The study seeks the biaxial strain in the (0001) plane at which ScZn4InO7 (P6_3/mmc) has a volume per atom of 12.401 Å³, within 0.020 Å³. We run r2SCAN in VASP to find it. Runs are available at 0, +1, +2 and +3 % and at no other setting.

The first run, at +2 %, gives 12.703 Å³.
The value so far is too high. Since stretching a crystal usually gives it more volume, the search moves to +1 %, which gives 12.560 Å³.
A straight line through the last two runs reaches the target at about -0.1 %. The nearest available setting, 0 %, gives 12.409 Å³.
The value is close enough to the target, so the search concludes after three runs.